Biaxial strain in the (0001) plane as a route to a target strain normal to the plane in MgI2 (CdI2 type)

Calculations with rVV10 in the unnamed code serve to find the biaxial strain in the (0001) plane that brings the strain normal to the plane of MgI2 (CdI2 type) to 0.533 %, to within 0.100 %. Calculations are available only at -1.6, -0.8, +0.8 and +1.6 %, so the answer must be chosen from these settings.

Starting at +1.6 % gives -1.101 %. Because a crystal that is stretched in a plane usually gets thinner across it, a value that is too low calls for a move to +0.8 %. That setting gives -0.558 %. A linear estimate places the target at about -0.81 %. At -0.8 %, the nearest available setting, the result is 0.497 %. With this result inside the tolerance, the search stops.